At which share of Sc replaced by Al does the lattice parameter b of YSc5N6 (C2/m) reach 3.1642 Å, within 0.0090 Å? Calculations with PBE in the unnamed code answer this. Runs are available only at 0, 20, 60, 80 and 100 %.

First result: 3.1868 Å, at 20 %. This exceeds the target, but a single run cannot show the direction. At 60 %, the second run yields 3.1403 Å. Between the neighbouring settings 20 % and 60 % the result passes 3.1642 Å, but neither lies within tolerance. The best available is 20 %, giving 3.1868 Å. A linear estimate places the target at about 39 %.